The aim is to find the pressure that brings the lattice parameter c of AlGa2InSb4 (Cm) to 7.6189 Å, to within 0.0100 Å. Each run is a calculation with PET-OMat-S in UPET. Calculations are available only at 0, 1.5, 3, 4.5 and 6 GPa.

The search begins at 0 GPa, which gives 7.7455 Å. So far the value is too high. It is known that pressure usually shortens the lattice parameters, and this points to 3 GPa as the next setting. The calculation there gives 7.5868 Å.

The runs at 0 GPa and 3 GPa lie on either side of the target, so 1.5 GPa, between them, is tried. It gives 7.6615 Å. The search ends without a match. Between 1.5 GPa and 3 GPa, two adjacent settings, the result crosses the target of 7.6189 Å, although neither comes within the tolerance. Of the two, 3 GPa comes closest with 7.5868 Å. Interpolating linearly gives a setting of about 2.4 GPa.